### ZnGeSeS (P-6m2): adjusting pressure to reach a target density

This search concerns ZnGeSeS (P-6m2): which pressure gives a density of 4.3 g/cm³, within 0.1 g/cm³? Each run is a rev-vdW-DF2 calculation in VASP. Only the settings 0, 1.5, 3 and 6 GPa are available, so the search is limited to these values.

Run one is at 0 GPa. It gives 3.9 g/cm³.
The value so far is too low. Since pressure raises the density, we move to 1.5 GPa, which gives 4.1 g/cm³.
A linear estimate based on the last two runs gives 3.0 GPa. Next is 3 GPa, the closest available setting, with a result of 4.3 g/cm³.
This meets the target of 4.3 g/cm³ within the tolerance. The search is complete.